Finding the shear strain between [001] and [010] that gives Zn2SiGeN4 (P2_1) a specified band gap

The task is to find the shear strain between [001] and [010] at which the band gap of Zn2SiGeN4 (P2_1) reaches 3.16 eV, within 0.01 eV. This is answered by calculations with r2SCAN in VASP 6.6.1. Calculations can be carried out only at the following settings: 0, +2.25, +4.5 and +6.75 %.

The initial calculation at 0 % yields 3.18 eV. The first run, at the extreme setting, gave a value that was too high, which leaves only one direction open. The run at +2.25 % comes next and yields 3.16 eV. This lies within the tolerance of the target value, and no further runs are needed.